# A target effective electron mass among crystals that contain scandium

Below, 11 crystals that contain scandium are examined one at a time until one has an effective electron mass within 0.1 mₑ of 0.6 mₑ. Each effective electron mass is calculated with LDA in VASP 6.6.1. The atomic positions and cell shapes were taken from a prior relaxation with PBE.

For each candidate, the band gap from earlier calculations is as follows.

\begin{tabular}{lr}
\hline
candidate & band gap (eV) \\
\hline
YScO3 (P6\_3/mmc) & 3.084 \\
Sc3AlIn2N6 (C2/m) & 1.492 \\
ScGaAs2 (R3m) & 0.595 \\
YScO3 (R32) & 4.209 \\
ScAlP2 (P3m1) & 1.514 \\
Sc2ZrSiO7 (Cmc2\_1) & 2.204 \\
Sc2ZrHfO7 (Cmc2\_1) & 2.887 \\
Y2Sc4AlInN8 (P-1) & 0.544 \\
LaYSc2O6 (P-3m1) & 3.113 \\
ScInN2 (R-3m) & 0.897 \\
MgSc2PbO6 (P-6m2) & 0.894 \\
\hline
\end{tabular}

Among crystals that contain scandium, a larger band gap has mostly gone with a larger effective electron mass in earlier results. We use this to pick the next candidate.

We start with ScGaAs2. Its effective electron mass is 0.1 mₑ. Too low. Moving to a larger band gap, the search takes ScInN2, at 0.897 eV, which returns 0.4 mₑ. Since the value falls short of the target, Sc3AlIn2N6 was taken next because of its larger band gap of 1.492 eV. The result is 0.6 mₑ. This crystal is the one the search was for. It took three runs to find it.